# Finding the biaxial strain in the (0001) plane that gives ZrTiN2 (P3m1) the wanted volume per atom

We look for the biaxial strain in the (0001) plane that brings the volume per atom of ZrTiN2 (P3m1) to 10.49 Å³, with a tolerance of 0.01 Å³. The calculations use PET-OMAD-S as implemented in UPET 0.3.1. Runs can be carried out at -0.5, 0, +0.5 and +1 % but not in between or beyond these settings.

At +1 %, the starting point, the result is 10.65 Å³. It is well established that stretching a crystal usually gives it more volume. With the current value too high, the sensible next choice is +0.5 %, and it yields 10.59 Å³.

A straight line through the last two runs reaches the target at about -0.33 %. The nearest available setting is -0.5 %, which gives 10.48 Å³. The result falls within the tolerance, which completes the search in three runs.